**Search for the biaxial strain in the (001) plane that gives AlGa3In2As6 (Cm) the wanted mean nearest-neighbour distance**

Using the unnamed code with PBEsol, a series of runs for AlGa3In2As6 (Cm) was made to locate the biaxial strain in the (001) plane that gives a mean nearest-neighbour distance of 2.487 Å to within 0.001 Å. Runs are restricted to 0, +0.5, +1 and +1.5 %.

Starting at +0.5 %, the calculation yields 2.484 Å. Because stretching a crystal usually moves its atoms apart, a result that is too low points to +1.5 % as the next setting. That run gives 2.491 Å.

From a straight line through the two most recent results, the target should be met at roughly +0.93 %. At +1 %, the nearest available setting, the result is 2.487 Å. That is close enough to 2.487 Å, and the search concludes after three runs.